The question is which of 11 films with (110) faces that contain oxygen reaches an ionisation energy of 6.2 eV, to within 0.1 eV. Each candidate is calculated separately with PBE, using Quantum ESPRESSO. The following table gives the mean nearest-neighbour distance of the candidates, taken from earlier calculations.

| candidate | crystal structure | film | mean nearest-neighbour distance (Å) |
|---|---|---|---|
| TaAlO4(110) | I4_1md | 6.9 Å | 1.8843 |
| Cd2As2O7(110) | C2/m | 11.1 Å | 1.8249 |
| Na6HgPb2O6(110) | – | 7 Å, Pb at the surface | 2.2064 |
| Ga2O3(110) | C2/m | 6.0 Å | 1.8558 |
| Si5S8O2(110) | – | 10 Å, O at the surface | 1.9812 |
| ZrHfO4(110) | I4_1/a | 3.6 Å | 1.9957 |
| CaO(110) | rock salt | 8.6 Å | 2.3115 |
| SnPbO2(110) | Imma | 7.9 Å | 2.1899 |
| CaV2O6(110) | C2/m | 13.8 Å | 1.7704 |
| V2Cd2O7(110) | C2/m | 16.6 Å | 1.8167 |
| TiSiO4(110) | I4_1md | 8.8 Å | 1.7638 |

The choice is guided by earlier results for films with (110) faces that contain oxygen. In these, the crystals with a larger mean nearest-neighbour distance mostly have a lower ionisation energy.

The first calculation is for TiSiO4(110) and gives 7.7 eV. Too high. Following the rule of thumb, we pick Si5S8O2(110), with a larger mean nearest-neighbour distance of 1.9812 Å. The result is 7.5 eV. The result is above the target. The next choice is a crystal with a larger mean nearest-neighbour distance: Na6HgPb2O6(110), at 2.2064 Å. It gives 4.4 eV. The value is short of the target, so a crystal with a smaller mean nearest-neighbour distance comes next. For ZrHfO4(110), with 1.9957 Å, the result is 6.2 eV. The result lies within the tolerance around the target, which makes this crystal the answer to the search.